Question: which of the 12 crystals of space group R3m has a product of resistivity and mean free path of 14.23 ×10⁻¹⁶ Ω m², within 0.20 ×10⁻¹⁶ Ω m²? I calculate the product of resistivity and mean free path with PBEsol in the unnamed plane-wave code, one candidate at a time.

Earlier calculations give the following volume per atom for the candidates:

\begin{tabular}{lr}
\hline
candidate & volume per atom (Å³) \\
\hline
TiTaC2 & 13.3 \\
HfTaCN & 11.2 \\
Ti2AlN & 12.9 \\
VWPC & 11.8 \\
Ta2GaC & 14.0 \\
VWCS & 11.9 \\
TaMoN & 12.5 \\
WMoGe & 15.6 \\
BaZn2Ni & 21.7 \\
Nb3CN & 12.5 \\
ZrTiCN & 11.0 \\
TiTaC & 13.2 \\
\hline
\end{tabular}

In earlier results for crystals of space group R3m, volumes per atom and products of resistivity and mean free path mostly rise together, a larger volume per atom with a larger product of resistivity and mean free path. That guides which candidate I try.

First candidate: ZrTiCN. Its product of resistivity and mean free path comes out as 9.71 ×10⁻¹⁶ Ω m². Below target, so I go to WMoGe, with a larger volume per atom of 15.6 Å³, and get 14.40 ×10⁻¹⁶ Ω m². This is the crystal sought. Search finished after two runs.